# Screening crystals of space group P4/mmm for net spin moment per atom

Among 14 crystals of space group P4/mmm, one with a net spin moment per atom of 0.39 μB within 0.05 μB is sought. Candidates are calculated one after another using WC in SIESTA 5.4.2. Before these calculations, the structures had been relaxed using PBE.

From earlier calculations, the candidates have the following values of density of states near the Fermi level.

```
candidate  DOS within 0.2 eV of the Fermi level (states/eV per atom)
Fe2Co3Ni5                                                       1.36
LaFeSO2                                                         0.53
Mn6AlGaC2                                                       0.80
MnFePt6                                                         0.81
KLaCr2O6                                                        0.48
CoNi6Pt                                                         1.48
TaCo2Cu                                                         0.65
Fe2Ni5Pt3                                                       1.12
MnNi6Pt                                                         1.44
Mn6GaPbC2                                                       0.86
Mn3Fe2Ni5                                                       0.95
NbFePb2O6                                                       0.24
Mn6GaCdC2                                                       0.88
LaVSO2                                                          0.54
```

The choice of candidates rests on a trend seen in earlier results for crystals of space group P4/mmm, where a higher density of states near the Fermi level mostly comes with a larger net spin moment per atom.

For the first candidate, MnFePt6, the calculation gives 1.10 μB. A result above the target calls for a crystal with a lower density of states near the Fermi level. The next candidate, NbFePb2O6 (0.24 states/eV per atom), gives 0.42 μB. This crystal thus meets the target of 0.39 μB within the tolerance and ends the search after two runs.